To find the biaxial strain in the (110) plane that brings the volume per atom of SrSi2 (I4_1/amd) to 23.30 Å³ (tolerance 0.10 Å³), we ran a series of PBE calculations in VASP 6.6.1. Within this study, runs can be made at -3, -1.5, 0, +1.5 and +3 % and at no other setting.

At -1.5 %, the initial calculation yields 22.48 Å³. At this stage the result was too low. It is known that stretching a crystal usually gives it more volume, so +1.5 % was chosen next, giving 23.50 Å³. Bracketed between -1.5 % and +1.5 %, the target was approached with a run at 0 %, which gives 22.97 Å³. Linear interpolation between the results for the adjacent settings 0 % and +1.5 % reaches the target of 23.30 Å³ at about +0.9 %, but no available setting lies there. Both results fall outside the tolerance, and the closer one, 23.50 Å³, belongs to +1.5 %.

A full record of the runs, kept in the order of execution, is given in the table below.

```
strain (%)  volume per atom (Å³)
-1.5                       22.48
1.5                        23.50
0                          22.97
```